Search among crystals that contain niobium by elastic constant C44

Calculations with PBEsol in VASP are made, candidate by candidate, to find which of 12 crystals that contain niobium reaches an elastic constant C44 of 74 GPa within 5 GPa. Listed below is the volume per atom of every candidate, as known from earlier calculations.

\begin{tabular}{lrr}
\hline
candidate & structure & volume per atom (Å³) \\
\hline
TaNbVC3 & I4mm & 10.4 \\
NbAlRh2 & P4/mmm & 14.2 \\
Nb2BAs & P6\_3/mmc & 14.5 \\
NbRu & P4/mmm & 15.4 \\
RbNbO3 & cubic perovskite & 13.1 \\
NbGaPb2O6 & P4/mmm & 12.5 \\
RbNbO3 & P4mm & 16.0 \\
NbFeBi & half-Heusler & 18.1 \\
NbCo & CsCl type & 14.2 \\
ScNbSiGeO8 & I-4m2 & 10.8 \\
Nb2Si2CN & P4mm & 11.4 \\
NbAlCuPt & F-43m & 14.8 \\
\hline
\end{tabular}

Earlier results for crystals that contain niobium show that those with a larger volume per atom mostly have a lower elastic constant C44. For crystals that contain niobium, this is used to guide the choice.

1. The elastic constant C44 of RbNbO3 (P4mm), taken first, comes out as 34 GPa.
2. As the last value lies below the target, NbAlRh2, with a smaller volume per atom of 14.2 Å³, follows. It yields 134 GPa.
3. A linear estimate from the last two results places the target at a volume per atom near 15.3 Å³. The closest remaining candidate is NbRu, at 15.4 Å³, which yields 54 GPa.
4. A straight-line estimate through the last two results gives a volume per atom of about 15.1 Å³. The nearest remaining candidate, NbAlCuPt at 14.8 Å³, yields 73 GPa.

This result is close enough to 74 GPa, and the crystal is taken as the one sought. In total, four runs were made.